## Finding the biaxial strain in the (110) plane that gives InP (zinc blende) a target volume per atom

Using MACE-MPA-0 in MACE, the biaxial strain in the (110) plane was adjusted from run to run to bring the volume per atom of InP (zinc blende) to 26.409 Å³, within 0.060 Å³. The available settings are limited to -2, -1, 0, +1 and +2 %.

At 0 %, the starting point, the result is 26.720 Å³.

It is known that stretching a crystal usually gives it more volume. As the value at this point was too high, −1 % was chosen next and returned 26.409 Å³.

That lies close enough to 26.409 Å³, and the search stops after two runs.